Among 12 crystals of space group P4mm, one with a band gap of 2.4 eV, within 0.1 eV, is sought. The band gap is calculated for one candidate after another with LDA in ABINIT 10.8.3. Structures relaxed previously with PBEsol were used for these calculations. For every candidate, the mean atomic mass is already available, as listed below.

```
candidate   mean atomic mass (u)
WSO6                        39.0
BaTiO3                      46.6
Sr2TiPbO6                   52.6
ZrTiPb2O6                   64.9
CaHf2PbO6                   70.0
CaTi2PbO6                   43.9
Cs3TaNb2O9                  60.6
K3TaNb2O9                   41.9
HfTiPb2O6                   73.7
Sr2ZrTiO6                   41.0
TiSnPb2O6                   67.7
SrHfO3                      62.8
```

For crystals of space group P4mm, a higher mean atomic mass has mostly been found together with a larger band gap. The next candidate is chosen on this basis. CaTi2PbO6 is calculated first and yields 2.0 eV. Too low a value is obtained, so the search moves to a higher mean atomic mass. For BaTiO3, with 46.6 u, the result is 1.8 eV. The result for BaTiO3 moved away from the target, against the rule of thumb, so the mean atomic mass is not all that counts. The search is continued. As the value is too low, Sr2TiPbO6 is calculated next, its mean atomic mass being higher at 52.6 u. The result is 0.7 eV. Contrary to the rule of thumb, Sr2TiPbO6 gives a value further from the target, which shows that the mean atomic mass is not the only factor. The search goes on. As the value is too low, CaHf2PbO6 is calculated next, its mean atomic mass being higher at 70.0 u. The result is 2.9 eV. The last two results, joined by a straight line, suggest a mean atomic mass of about 66.0 u. Among those left, ZrTiPb2O6 (64.9 u) is closest, and it gives 2.4 eV. The target value of 2.4 eV is reached with this crystal, after five runs in total.